Biaxial strain in the (010) plane as a route to a target volume per atom in IrRuO4 (Cmmm)

Which biaxial strain in the (010) plane gives IrRuO4 (Cmmm) a volume per atom of 10.33 Å³, within 0.02 Å³, is determined here by calculations with PBEsol in VASP 6.6.1. Runs could be performed at -2.4, -1.6, -0.8 and 0 % and at no other settings.

A first calculation at 0 % gives 10.45 Å³. Here the value was too high, and stretching a crystal usually gives it more volume. The next setting chosen on that basis was -1.6 %, giving 10.20 Å³. On a straight line through the two latest results, the target falls at about -0.77 %, and the run at -0.8 %, the nearest available setting, gives 10.33 Å³. Since this is within the tolerance of the target value, the search was complete after three runs.